Finding a given mean nearest-neighbour distance among crystals that contain lithium

Which of 10 crystals that contain lithium has a mean nearest-neighbour distance of 2.75 Å, within 0.03 Å? The mean nearest-neighbour distance is calculated with LDA in ABINIT, one candidate at a time.

The following table gives the mean atomic mass, known in advance, for all candidates:

| candidate | structure | mean atomic mass (u) |
|---|---|---|
| LiCl | rock salt | 21 |
| Li2MgIn | Heusler | 38 |
| LiF | rock salt | 13 |
| LiCl | CsCl type | 21 |
| KLiTaNbO6 | F-43m | 42 |
| LiBeP | P4/nmm | 16 |
| LiSc3Pd4 | Im-3m | 71 |
| LiAg2Si | Heusler | 63 |
| Li8SnO6 | P6_3cm | 18 |
| LiCl | zinc blende | 21 |

Among crystals that contain lithium, those with a higher mean atomic mass mostly have a larger mean nearest-neighbour distance. We use this trend to choose the next candidate.

For the first candidate, LiCl (zinc blende), the mean nearest-neighbour distance is 2.31 Å. Too low. Next comes KLiTaNbO6, whose mean atomic mass is higher at 42 u. Its result is 2.12 Å. The result for KLiTaNbO6 moved away from the target, against the rule of thumb. So the mean atomic mass is not all that counts. The search continues. Since the result is too low, the next choice is LiSc3Pd4, with a higher mean atomic mass of 71 u. The calculation gives 2.74 Å. This crystal meets the target. No further candidates are needed.